Problem: which of the 9 crystals that contain cobalt has a formation energy of -0.8653 eV/atom, to within 0.0400 eV/atom? The formation energy is calculated with PBE in Quantum ESPRESSO, one candidate at a time. Known values of mean atomic mass for the candidates:

| candidate | mean atomic mass (u) |
|---|---|
| Co2PtRuSi8 (R3m) | 53 |
| TiCo2Ag (P-6m2) | 68 |
| Fe2Co3Au3 (P-4m2) | 110 |
| CoPtRu2Si4 (Pm) | 71 |
| Ta3Co3RuGe (R3) | 112 |
| KCoO2 (I-42d) | 33 |
| CoPtRuSi6 (I4mm) | 58 |
| TiGaCoNi (P4mm) | 59 |
| Fe2Co2Au3 (I4mm) | 117 |

We are guided by earlier results for crystals that contain cobalt: where the mean atomic mass is higher, the formation energy is mostly higher as well.

First, TiCo2Ag: 0.2002 eV/atom.

Since the value exceeds the target, we choose a lower mean atomic mass: KCoO2 (33 u), which gives -1.2265 eV/atom.

Too low. We therefore take Co2PtRuSi8, whose mean atomic mass is higher (53 u), and obtain -0.3999 eV/atom.

Result: no crystal found. On the evidence so far and the rule behind the search, the mean atomic mass of the crystal sought is expected to lie between 33 u and 53 u. The remaining candidates all fall outside this range. For reference, the closest value was -1.2265 eV/atom, obtained for KCoO2.